**Which of the crystals with the rock-salt structure has the lattice parameter a we want**

Which of 12 crystals with the rock-salt structure has a lattice parameter a of 5.12 Å, within 0.08 Å? To find out, we run LDA calculations in VASP, one candidate per run. The table gives the mean atomic mass for all the candidates, known beforehand.

```json
[
  {"candidate": "AgBr", "mean atomic mass (u)": 93.9},
  {"candidate": "SrO", "mean atomic mass (u)": 51.8},
  {"candidate": "SnSe", "mean atomic mass (u)": 98.8},
  {"candidate": "SmS", "mean atomic mass (u)": 91.2},
  {"candidate": "TiH", "mean atomic mass (u)": 24.4},
  {"candidate": "PbSe", "mean atomic mass (u)": 143.1},
  {"candidate": "GeSe", "mean atomic mass (u)": 75.8},
  {"candidate": "PbSb", "mean atomic mass (u)": 164.5},
  {"candidate": "CoO", "mean atomic mass (u)": 37.5},
  {"candidate": "BiSb", "mean atomic mass (u)": 165.4},
  {"candidate": "CdTe", "mean atomic mass (u)": 120.0},
  {"candidate": "CuI", "mean atomic mass (u)": 95.2}
]
```

We can lean on earlier results here. For crystals with the rock-salt structure, a higher mean atomic mass mostly comes with a larger lattice parameter a.

The search opens with BiSb, with a lattice parameter a of 6.26 Å. That is too high, so a crystal with a lower mean atomic mass comes next: AgBr, with a mean atomic mass of 93.9 u. It gives 5.59 Å. From a straight line through the last two results, we'd want a mean atomic mass around 43.7 u. That points to CoO (37.5 u), with a result of 4.06 Å. A linear estimate from the last two results suggests a mean atomic mass of roughly 76.6 u. The nearest remaining candidate is GeSe, with 75.8 u, and it gives 5.52 Å. If the change between the last two results were linear, the target would sit at a mean atomic mass of about 65.3 u. Among those left, SrO is closest at 51.8 u. It gives 5.08 Å. So the search ends at SrO, with 5.08 Å, after five runs.